We want the biaxial strain in the (010) plane at which Ti4Si3Ge (Pmmm) has a mean nearest-neighbour distance of 2.60 Å, give or take 0.01 Å, and find it with PET-OMat-S in UPET. Any answer must be taken from the settings that can actually be run, which are -2, -1, 0, +1 and +2 %.

Starting at 0 %, the result is 2.62 Å.

The value so far is too high. Since stretching a crystal usually moves its atoms apart, the next run moves to -1 %, which gives 2.60 Å.

The result lies within the tolerance, which ends the search after two runs.